## The band gap of YScSi2O7 (C2) as a function of the biaxial strain in the (001) plane

The aim here is to find the biaxial strain in the (001) plane at which YScSi2O7 (C2) has a band gap of 4.524 eV, to within 0.005 eV, using PBE in SIESTA. Runs can be carried out at -1, -0.5, 0, +0.5 and +1 % but not in between or beyond these settings.

The search begins at 0 %, with a result of 4.549 eV.

Since the result is too high and the direction is not yet known, a second run at +0.5 % is needed. It yields 4.526 eV.

The result falls within the tolerance, which completes the search in two runs.